Density of TaWSi4 (Cmmm) as a function of strain along [001] under uniaxial stress

The target is a density of 9.669 g/cm³ for TaWSi4 (Cmmm), within 0.010 g/cm³. To find the strain along [001] under uniaxial stress that gives it, runs with PBEsol in the unnamed plane-wave code were made. Calculations can only be run at -2.25, -1.5, -0.75 and 0 %.

Starting at 0 %, the calculation yields 9.533 g/cm³. So far the value is too low. Since stretching a crystal usually lowers its density, the next setting lies on the side that corrects this, and -1.5 % gives 9.640 g/cm³. Drawing a straight line through the last two results puts the target near -1.91 %, so the next run is at -2.25 %. It gives 9.692 g/cm³. Neither -2.25 % nor -1.5 % comes within the tolerance, although their results enclose 9.669 g/cm³ and no setting lies between them. Of the two, -2.25 % is closer, with 9.692 g/cm³. Interpolating linearly gives about -1.92 % as the point where 9.669 g/cm³ would be reached.

All runs described above are listed below in the order in which they were made.

```
strain (%)	density (g/cm³)
0	9.533
-1.5	9.640
-2.25	9.692
```